# Matching a required band gap within a set of crystals of two elements

The task is to pick out, from 14 crystals of two elements, a crystal whose band gap is 2.2 eV within 0.2 eV. Candidates are run one after another with HSE06 in the unnamed code. Previously calculated mean nearest-neighbour distance per candidate:

| candidate | structure | mean nearest-neighbour distance (Å) |
|---|---|---|
| AuSn | rock salt | 2.850 |
| La2O3 | P-3m1 | 2.430 |
| PbTe | rock salt | 3.259 |
| FePd3 | P4/mmm | 2.727 |
| ZnO | wurtzite | 1.977 |
| Ti2N | rutile | 2.054 |
| GaN | wurtzite | 1.945 |
| CdS | wurtzite | 2.547 |
| InN | wurtzite | 2.155 |
| SnPb | I-4m2 | 3.117 |
| InPd5 | P-62m | 2.798 |
| AlN | wurtzite | 1.886 |
| Ca2C | antifluorite | 2.715 |
| AlSb | Cmcm | 2.775 |

In earlier results for crystals of two elements, a smaller band gap was mostly found together with a larger mean nearest-neighbour distance. This steers the choice. The first crystal calculated is AlN, giving 5.6 eV. Going to a larger mean nearest-neighbour distance because the value is too high: Ca2C, mean nearest-neighbour distance 2.715 Å, result 0.8 eV. Linear estimate from the last two results: target near a mean nearest-neighbour distance of 2.473 Å. Closest remaining candidate is La2O3 (2.430 Å). Result: 5.3 eV. The last two results, joined by a straight line, meet the target at a mean nearest-neighbour distance of about 2.626 Å. Of the remaining crystals, CdS (2.547 Å) is closest. It gives 2.2 eV. Match found: this is the crystal that was looked for. Search closed.